### Data for crystals of two elements: locating a given minimum direct gap

This section records a search among 9 crystals of two elements for one with a minimum direct gap of 4.48 eV, with a tolerance of 0.20 eV. Candidates are calculated one after another with r2SCAN using VASP. Before these calculations, the crystal structures were relaxed with PBE.

Each candidate is listed below together with its mean atomic mass, which is already known.

| candidate | mean atomic mass (u) |
|---|---|
| PbF2 (Pnma) | 82 |
| GeO2 (P6_222) | 35 |
| Sc2O3 (Ia-3) | 28 |
| SnO2 (Pbca) | 50 |
| FeTe2 (Pnnm) | 104 |
| La2O3 (Pbcn) | 65 |
| Si7Ge3 (Cm) | 41 |
| CaF2 (Pmc2_1) | 26 |
| SiO2 (P4_12_12) | 20 |

For crystals of two elements, previous results indicate that the mean atomic mass and the minimum direct gap tend to move in opposite directions, a higher mean atomic mass mostly accompanying a smaller minimum direct gap. The next candidate is chosen with this in mind. The first candidate is CaF2, with a minimum direct gap of 7.28 eV. This is too high, so the next candidate has a higher mean atomic mass: La2O3, with 65 u. It gives 4.44 eV. Being within the tolerance, this crystal satisfies the search, and no further candidates are examined.